Sought here is the pressure at which Al2SbAs (P4/mmm) attains a lattice parameter c of 5.4088 Å, within 0.0040 Å, as calculated with LDA in CP2K 2026.2. At present, runs can be set up at 0, 1, 2 and 4 GPa only.

At 0 GPa, the first run gives 5.4454 Å. It is known that pressure usually shortens the lattice parameters. As the current value is too high, the next setting is 2 GPa, and it gives 5.4002 Å. The results at 0 GPa and 2 GPa lie on either side of the target. The run at 1 GPa in between yields 5.4222 Å. Although 5.4088 Å lies between the results for 1 GPa and 2 GPa, two neighbouring settings, neither is within the tolerance, and the search stops without a match. The nearer is 2 GPa, giving 5.4002 Å. Linear interpolation between them reaches the target at about 1.6 GPa.